In this section, 11 crystals of space group Pm were searched for one with a bulk modulus of 106 GPa to within 4 GPa. The runs were made one after another with PET-OMat-S in UPET.

Values of the mean nearest-neighbour distance, known for each candidate from earlier work, are given in the table below.

```
candidate    mean nearest-neighbour distance (Å)
Sn2Pb6Se5S3                               2.9455
B4PN3                                     1.6242
Al6As5P                                   2.4491
Zr4AsP7                                   2.6173
Al4NiPtIr2                                2.5200
Al3Ga5C6                                  2.0011
HfTiMo2Si4                                2.5213
Co8Si7Ge                                  2.2877
Zr3HfSi3Ge                                2.6237
Al4Ga4AsN7                                1.9539
Y2ScIn5N8                                 2.3276
```

In choosing among the candidates, use was made of earlier results for crystals of space group Pm: those with a larger mean nearest-neighbour distance had mostly shown a lower bulk modulus.

1. The first candidate was HfTiMo2Si4, whose bulk modulus came out at 171 GPa.
2. Too high a value led to Sn2Pb6Se5S3, whose mean nearest-neighbour distance of 2.9455 Å was larger. The calculation gave 38 GPa.
3. A straight line through the two most recent results met the target at a mean nearest-neighbour distance of about 2.7286 Å. Since Zr3HfSi3Ge came nearest with 2.6237 Å, it was taken next and gave 136 GPa.

The search ended without a match. Taken together with the rule that had guided it, the results indicated that the desired crystal would have its mean nearest-neighbour distance between 2.6237 Å and 2.9455 Å, yet none of the candidates still untried fell within that range. The nearest value obtained was that of Zr3HfSi3Ge, at 136 GPa.